### Finding the biaxial strain in its plane that gives a target minimum optical phonon frequency for VS2 (single layer)

Question: at what biaxial strain in its plane does the minimum optical phonon frequency of VS2 (single layer) reach 181.03 cm⁻¹, within 0.90 cm⁻¹? I answered this with PBE calculations in VASP 6.6.1. Only 0, +1, +2 and +3 % can be run, and nothing in between.

At 0 % the result is 198.30 cm⁻¹.
Result of the first run is too high, and it was taken at the outermost setting. The search therefore continues on the only side left, with +2 %, giving 187.30 cm⁻¹.
The last two runs, joined by a straight line, reach the target at roughly +3.1 %. At +3 %, the nearest possible setting, the result is 181.22 cm⁻¹.
The target was 181.03 cm⁻¹, and this result is within the tolerance, which ends the search.